In2O3 (R-3c): lattice parameter c against share of In replaced by Ga

At what share of In replaced by Ga does the lattice parameter c of In2O3 (R-3c) reach 13.900 Å, within 0.050 Å? To be settled by PBE calculations in SIESTA. The available settings are 0, 25, 50, 75 and 100 %. No runs are possible between or beyond them.

At 25 % the result is 14.471 Å.

Result above target, direction not yet known. A further run at 75 % gives 13.900 Å.

Inside the tolerance, so search finished. Total: two runs.